Target: a net spin moment per atom of 0.244 μB for Ti5VO10 (Amm2), to within 0.004 μB. Variable: biaxial strain in the (001) plane. Calculations: PBEsol, VASP. Calculations are available only at 0, +1, +2 and +3 %.

Run 1: +1 %, result 0.280 μB. The value exceeds the target. One run does not show which way to go, so the next is at 0 %, giving 0.292 μB. Wrong direction. Reversing to +2 % yields 0.243 μB. The deviation from the target 0.244 μB is within the tolerance, so the search stops here.

All runs described above are listed below in the order in which they were carried out.

```
strain (%)  net moment per atom (μB)
1                              0.280
0                              0.292
2                              0.243
```